The task: among 9 crystals of space group P4/nmm, find one with a formation energy of -2.33 eV/atom, within 0.10 eV/atom. Each candidate takes a PBE+U calculation in VASP, run one after another.

We already have the mean atomic mass for all of them, as listed below.

```
candidate  mean atomic mass (u)
Ba2MnO3F                  56.66
EuNi2GeSb                 92.75
EuPdRhGe2                101.31
LiCrPt2O4                 64.14
EuPt2Bi2                 192.02
Ca2MnO3F                  28.87
CsRbFe2F8                 40.17
CdNi2GeO5                 42.49
KErMnO4                   46.47
```

In earlier results for crystals of space group P4/nmm, the formation energy mostly rises with the mean atomic mass, so a higher mean atomic mass points to a higher formation energy. This guides our choice.

First comes LiCrPt2O4: -1.35 eV/atom. That is too high, so the next crystal should have a lower mean atomic mass: Ca2MnO3F, with 28.87 u. It gives -3.01 eV/atom. A linear estimate from the last two results points to a mean atomic mass near 43.32 u. The closest remaining candidate is CdNi2GeO5, at 42.49 u, which gives -1.46 eV/atom. Fitting a straight line to the last two points suggests a mean atomic mass of about 34.85 u. The candidate closest to that is CsRbFe2F8 (40.17 u): -2.86 eV/atom. After four runs, we stop. The results and the search rule point to a mean atomic mass between 40.17 u and 42.49 u for the wanted crystal. No candidate left untried has a value there. The nearest we found was -2.86 eV/atom, for CsRbFe2F8.